Ge2SiN4 (P2_1/m): band gap against biaxial strain in the (001) plane

Which biaxial strain in the (001) plane brings the band gap of Ge2SiN4 (P2_1/m) to 2.689 eV? We accept results within 0.010 eV. Each run is done with GPAW 26.7.0 at the PBEsol level. Runs can be done at 0, +0.5, +1 and +1.5 % and nowhere else. Any answer has to come from one of these settings.

The first run, at 0 %, gives 2.755 eV. The opening run used one end of the settings. Its value is above what we want. Only the settings on one side can help now. With +1 %, the result is 2.618 eV. The last two runs suggest, by a straight line, a setting of about +0.48 %. The closest we can use is +0.5 %. It gives 2.690 eV. This meets the target. At +0.5 %, the value is 2.690 eV, after three runs in total.